# Tuning the volume per atom of KTlBr2 (P-3m1) through the biaxial strain in the (0001) plane

We vary the biaxial strain in the (0001) plane for KTlBr2 (P-3m1). The goal is a volume per atom of 33.65 Å³, within 0.02 Å³. The calculations use LDA in CP2K. The calculations can be done only at -0.5, 0, +0.5 and +1 %.

We begin with +1 %. This gives 33.80 Å³.

Our value is too high. It is known that stretching a crystal usually gives it more volume. This points to +0.5 % as the next setting. With +0.5 %, the value is 33.64 Å³.

The result agrees with 33.65 Å³ within the tolerance. The search ends after two runs.